Band gap of InGaZnO4 (R3m) as a function of strain along [0001] under uniaxial stress

We search for the strain along [0001] under uniaxial stress that brings the band gap of InGaZnO4 (R3m) to 1.15 eV within 0.01 eV, using PBEsol in VASP 6.6.1. We can run calculations only at -3, -1.5, 0, +1.5 and +3 %.

The search begins at +1.5 %, which gives 1.09 eV.

The value falls short of the target. A single run gives no direction, so we try +3 % next and get 1.03 eV.

The linear estimate from the last two runs puts the target near 0.0 %. We run the closest setting, 0 %, and get 1.15 eV.

This lies within the tolerance around the target of 1.15 eV, so the search stops after three runs.